### Search over pressure for a chosen change in volume per atom of InGeSbTe4 (I-4m2)

This search sought the pressure giving InGeSbTe4 (I-4m2) a change in volume per atom of −6.9 %, within 0.4 %. All runs used PBEsol with GPAW 26.7.0. Runs were possible only at 2, 4, 6 and 8 GPa.

A first calculation at 2 GPa returned −3.9 %. The search opened at an extreme setting. The value there exceeded the target, so the next run moved inward to 6 GPa, which yielded −9.7 %. The last two results, joined by a straight line, pointed to about 4.1 GPa. The nearest setting was 4 GPa, which gave −7.0 %. That met the target of −6.9 % within the tolerance, which closed the search.